A target electron affinity in films that contain oxygen

Which of these 17 films that contain oxygen has an electron affinity of 4.725 eV, within 0.100 eV? We'll check them one by one, using PBE in GPAW 26.7.0. The geometries here were relaxed with LDA first. These calculations used them as they were.

First, the band gap of each candidate. These come from earlier calculations.

| candidate | crystal structure | film | band gap (eV) |
|---|---|---|---|
| Bi2TeO2(100) | I4/mmm | 3.9 Å | 0.883 |
| GeO2(0001) | P3_121 | 5.6 Å | 2.277 |
| LiNbO3(0001) | – | 9 Å, Li at the surface | 4.077 |
| CO2(100) | P4_12_12 | 4.0 Å | 4.607 |
| ZnSnO3(001) | C2/m | 17.4 Å | 1.426 |
| GaInO3(10-10) | P6_3/mmc | 11.4 Å | 1.241 |
| TiO2(001) | P4_2/mnm | 5.8 Å | 2.685 |
| MgO(001) | – | 8 Å, O at the surface | 3.685 |
| CdO(110) | zinc blende | 14.2 Å | 0.304 |
| GaPO4(110) | C222_1 | 4.8 Å | 4.598 |
| Li2NbBiO6(11-20) | R-3 | 10.3 Å | 1.153 |
| SiO2(001) | P4_12_12 | 10.3 Å | 3.877 |
| HfSiO4(010) | Cmmm | 12.9 Å | 1.686 |
| InCuO2(11-20) | P6_3/mmc | 4.9 Å | 0.274 |
| Si2N2O(010) | Cmc2_1 | 8.2 Å | 3.210 |
| AlGaO3(11-20) | R3c | 7.3 Å | 2.355 |
| TiSnO4(100) | I-4m2 | 5.7 Å | 2.099 |

Here is a useful trend. Among films that contain oxygen, when the band gap is larger, the electron affinity is mostly smaller. Earlier results show this. We follow it.

The first run is Si2N2O(010), and it gives 3.053 eV. Too low. So next we want a smaller band gap. That's ZnSnO3(001), at 1.426 eV. It gives 6.220 eV. The straight line through the last two results hits the target near 2.268 eV in band gap. Of the crystals left, GeO2(0001) is nearest, with 2.277 eV. It comes out at 5.705 eV. Too high. So next we want a larger band gap. That's TiO2(001), at 2.685 eV. It gives 4.027 eV. From the last two points, a straight line gives a band gap of roughly 2.515 eV. AlGaO3(11-20) is closest among the rest, at 2.355 eV. We get 4.680 eV. That is close enough to 4.725 eV. We are done after five runs.